Calculations with PBE (GPAW) are used to find the strain along [100] under uniaxial stress that brings the minimum direct gap of SiGeN2O (Cc) to 3.84 eV, within 0.02 eV. Calculations are available only at the following settings: -2, -1, 0, +1 and +2 %.

Starting at 0 %, the calculation returns 3.69 eV. The result is below the target. A single run does not indicate the direction, so +1 % is tested next, giving 3.59 eV. Since the previous step increased the deviation, the next setting is −1 %, on the other side, with 3.77 eV. From a straight line through the last two runs, the target lies at about −1.8 %. The run at −2 %, the closest available setting, gives 3.84 eV. The target of 3.84 eV is thus reached within tolerance after four runs.